On the choice of biaxial strain in the (001) plane that gives YSc2Al2N5 (C2/m) a desired mean nearest-neighbour distance

This section follows a search for the biaxial strain in the (001) plane that gives YSc2Al2N5 (C2/m) a mean nearest-neighbour distance of 2.1312 Å, within 0.0007 Å, the mean nearest-neighbour distance being calculated with PBEsol in VASP. The search is confined to the settings -1, -0.5, 0, +0.5 and +1 %, since these are the only ones at which a run can be made.

Starting at +1 %, one obtains 2.1385 Å. It is known that stretching a crystal usually moves its atoms apart. With the current value too high, this fixes the side on which the search must continue, and the run with +0.5 % returned 2.1350 Å. Drawing a straight line through the last two points, one expects the target near -0.04 %. The run at 0 %, the nearest setting to this, yields 2.1313 Å. The result falls within the tolerance of the target, and the search is complete after three runs.